One candidate at a time, the minimum direct gap of 11 crystals that contain phosphorus is calculated with LDA in FLEUR MaX-R8.1 until one comes to 0.262 eV, within 0.060 eV. Before these calculations, all structures were relaxed with PBE. The following table gives the known mean atomic mass of every candidate.

```json
[
  {"candidate": "GaP (wurtzite)", "mean atomic mass (u)": 50.35},
  {"candidate": "Ga2PCl (Pmn2_1)", "mean atomic mass (u)": 51.47},
  {"candidate": "Ga3SbP2 (Imm2)", "mean atomic mass (u)": 65.48},
  {"candidate": "Ga2AsP (P3m1)", "mean atomic mass (u)": 61.34},
  {"candidate": "Mg2PBr (P3m1)", "mean atomic mass (u)": 39.87},
  {"candidate": "Li3LaAsP (P3m1)", "mean atomic mass (u)": 44.27},
  {"candidate": "Al2InP3 (Imm2)", "mean atomic mass (u)": 43.62},
  {"candidate": "AlBP2 (P3m1)", "mean atomic mass (u)": 24.93},
  {"candidate": "Mg2PI (P3m1)", "mean atomic mass (u)": 51.62},
  {"candidate": "LaZnPO (P4/nmm)", "mean atomic mass (u)": 62.82},
  {"candidate": "Al5GaP6 (P31m)", "mean atomic mass (u)": 32.54}
]
```

Among crystals that contain phosphorus, a higher mean atomic mass mostly goes with a smaller minimum direct gap, according to earlier results. The search uses this.

First calculated: Li3LaAsP, at 0.836 eV. The value is above the target, so Mg2PI comes next. Its mean atomic mass, 51.62 u, is higher, and its result is 1.917 eV. The result for Mg2PI lies further from the target, although the mean atomic mass suggested otherwise. The search continues with this in mind. To bring the value down, Ga3SbP2 is taken next, with a higher mean atomic mass of 65.48 u. It gives 0.236 eV. The target of 0.262 eV is met by Ga3SbP2, at 0.236 eV, after three runs.